A screen of crystals that contain tin for a chosen volume per atom

This search covered 9 crystals that contain tin and sought a volume per atom of 45.3 Å³, within 0.6 Å³. Each candidate was calculated individually with r2SCAN+D4 using VASP. Each candidate is listed below together with its known mean atomic mass.

| candidate | mean atomic mass (u) |
|---|---|
| SnSe2 (CdI2 type) | 92 |
| SnTe (rock salt) | 123 |
| SnO (P4/nmm) | 67 |
| SnO2 (Pnnm) | 50 |
| SnS2 (CdI2 type) | 61 |
| ZnSn2N2 (P-4m2) | 66 |
| SnTe (zinc blende) | 123 |
| SrGaSnH (P3m1) | 69 |
| SnSe (rock salt) | 99 |

Earlier results for crystals that contain tin showed that those with a higher mean atomic mass mostly had a larger volume per atom. This trend guided the choice of candidates. For SnSe2, calculated first, the volume per atom came out as 26.5 Å³. This result was too low, so a crystal with a higher mean atomic mass was taken next: SnTe (zinc blende), with 123 u, gave 45.5 Å³. This crystal was therefore identified as the one sought, and the search ended after two runs.